**Finding a crystal with a chosen density among crystals of space group R3m that contain phosphorus**

Here we have 10 crystals of space group R3m that contain phosphorus, and we look for one with a density of 4.76 g/cm³, within 0.10 g/cm³. The density is calculated for one candidate at a time with rev-vdW-DF2 in Quantum ESPRESSO. For every candidate, the mean atomic mass is known in advance:

```
candidate  mean atomic mass (u)
SiPbAsP                    85.3
SiP                        29.5
SiPbP2                     74.3
SnP                        74.8
BP                         20.9
InPO3                      38.8
SnPbAsP                   108.0
NaPO3                      20.4
SiSnAsP                    63.2
SiSnP2                     52.2
```

Earlier results tell us something useful about crystals of space group R3m that contain phosphorus: when the mean atomic mass is higher, the density is mostly higher as well. This guides which candidate we pick.

Our first candidate, SiSnP2, gives 3.36 g/cm³. We are below the target, which points to a higher mean atomic mass. The next candidate is SiPbAsP, with a mean atomic mass of 85.3 u, and it gives 6.02 g/cm³. Following a straight line through the two latest results, we want a mean atomic mass near 69.6 u. SiPbP2, with 74.3 u, is the closest one left. It gives 4.68 g/cm³. This crystal meets the target of 4.76 g/cm³, so no more candidates need to be checked. In total the search took three runs.